Matching a target electron affinity within a set of films with (110) faces

Which of 11 films with (110) faces has an electron affinity of 1.20 eV (tolerance 0.10 eV)? Candidates are evaluated sequentially with PBE+D3(BJ) in Quantum ESPRESSO 7.5. Geometries were taken from a preceding PBEsol relaxation.

Previously calculated band gaps for all candidates are as follows.

| candidate | crystal structure | film | band gap (eV) |
|---|---|---|---|
| GaN(110) | zinc blende | 11.1 Å | 1.601 |
| InAs(110) | – | 9 Å, As at the surface | 0.861 |
| AgCl(110) | – | 10 Å, Ag at the surface | 0.916 |
| CdSe(110) | zinc blende | 12.9 Å | 1.177 |
| In2SbAs(110) | – | 9 Å, Sb at the surface | 0.635 |
| BAs(110) | zinc blende | 6.8 Å | 0.441 |
| ZnSe2(110) | Pa-3 | 8.8 Å | 0.920 |
| InSb(110) | zinc blende | 13.9 Å | 0.557 |
| AlCuTe2(110) | I-42d | 4.2 Å | 1.729 |
| RbH(110) | rock salt | 8.4 Å | 2.224 |
| CdTe(110) | zinc blende | 11.4 Å | 1.363 |

Among films with (110) faces, previous calculations indicate that those with a larger band gap mostly have a smaller electron affinity, which is used to select the next candidate.

Starting with RbH(110), the electron affinity is 0.93 eV. The last value lies below the target. Moving to a smaller band gap, GaN(110) (1.601 eV) is calculated, and 4.15 eV is obtained. A linear estimate in band gap gives about 2.172 eV. The best match left is AlCuTe2(110) (1.729 eV), with 3.67 eV. We find no crystal that meets the criterion. The expected band gap lies between 1.729 eV and 2.224 eV, as inferred from the computed values and the rule used to select candidates. None of the candidates not yet computed has a band gap in that range. The closest computed value, 0.93 eV, belongs to RbH(110).